To find out at which strain along [11-20] under uniaxial stress the density of Zr2SnC (P6_3/mmc) equals 7.178 g/cm³ to within 0.004 g/cm³, a series of PBE calculations was run in VASP. Only the settings -0.8, 0, +0.8 and +1.6 % were available for the runs.

The search begins at +1.6 %, where the result is 7.095 g/cm³. Physics gives a clear hint here: stretching a crystal usually lowers its density. With the value too low, the next setting to try was +0.8 %, and it produced 7.124 g/cm³. From a linear estimate based on the last two runs, the target should be reached at about -0.69 %. Running at the nearest available setting, -0.8 %, gives 7.181 g/cm³. Since this result lies within the tolerance, the search was complete after three runs.